This section determines the share of Br replaced by Cl that gives Zn2PBr (P3m1) a lattice parameter c of 6.54 Å, within 0.01 Å, from PBE+D3(BJ) calculations in the unnamed plane-wave code. The available settings are limited to 0, 33.3, 66.7 and 100 %.

At 66.7 %, the first calculation yields 6.65 Å. The result lies above the target, so we probe 33.3 % to see which way the value moves. This run gives 6.75 Å. The last step went the wrong way, so we move to 100 %, on the other side. This gives 6.54 Å. This value is within the tolerance, which ends the search.